Calculations with PBEsol, performed in VASP 6.6.1, are used to find the pressure at which Zr2HfO6 (Immm) has a lattice parameter c of 10.674 Å, allowing a deviation of 0.003 Å. Calculations are available only at the settings 0, 1.5, 3 and 4.5 GPa.

The initial run is made at 0 GPa and gives 10.715 Å.

At this stage the value was too high. It is known that pressure usually shortens the lattice parameters. The search therefore turned to 1.5 GPa, and the result was 10.695 Å.

The last two results, joined by a straight line, point to about 3.1 GPa. Since the nearest available setting is 3 GPa, the next run is made there. It gives 10.675 Å.

The target is met at 3 GPa, where the calculation gives 10.675 Å. This took three runs.

The complete sequence of runs is shown in the table that follows, from first to last.

| pressure (GPa) | c (Å) |
|---|---|
| 0 | 10.715 |
| 1.5 | 10.695 |
| 3 | 10.675 |